Calculations with SevenNet-0 in SevenNet serve to establish the biaxial strain in the (100) plane at which TaSbO5 (Pm) attains a mean nearest-neighbour distance of 1.9216 Å, within 0.0020 Å. The available runs are restricted to the settings -1.6, -0.8, +0.8 and +1.6 %.

At +0.8 %, the first run yields 1.9479 Å. The last value was too high. Because stretching a crystal usually moves its atoms apart, the search continued at −0.8 %, where the value is 1.9309 Å. A linear estimate from the last two runs places the target near −1.68 %. The closest setting available, −1.6 %, yields 1.9226 Å. The target of 1.9216 Å is reached at −1.6 %, where the result is 1.9226 Å, after three runs.

All calculations are collected in the following table, in order of execution.

```
strain (%)  mean nearest-neighbour distance (Å)
0.8                                      1.9479
−0.8                                     1.9309
−1.6                                     1.9226
```